### Search over pressure for a target mean nearest-neighbour distance of La2MoN2O2 (P-6m2)

We look for the pressure that brings the mean nearest-neighbour distance of La2MoN2O2 (P-6m2) to 2.199 Å, to within 0.001 Å, with PBEsol calculations run in VASP. No setting other than 0, 1.5, 3 and 6 GPa can be run.

The first run, at 1.5 GPa, gives 2.204 Å. The value so far is too high. Since pressure usually brings the atoms closer together, the next setting is 3 GPa, which gives 2.197 Å. The search ends without a match. 1.5 GPa and 3 GPa are adjacent settings whose results bracket 2.199 Å, but neither is within the tolerance. Closest: 3 GPa, giving 2.197 Å. A straight line between the two reaches the target near 2.6 GPa.